### Co3PtSiS2 (R-3m): adjusting pressure to obtain a required lattice parameter a

At which pressure does the lattice parameter a of Co3PtSiS2 (R-3m) reach 4.740 Å, within 0.006 Å? This is determined here through PBEsol calculations in GPAW 26.7.0. The admissible settings are limited to 0, 5, 10, 15 and 20 GPa.

Starting at 5 GPa, the value obtained is 4.836 Å. At this stage the result is too high. It is known that pressure usually shortens the lattice parameters. The search therefore moves to 10 GPa, where the value is 4.803 Å. A linear estimate from the last two results places the target near 19.5 GPa. At 20 GPa, the closest setting available, the value is 4.740 Å. This lies within the tolerance, and the search ends here.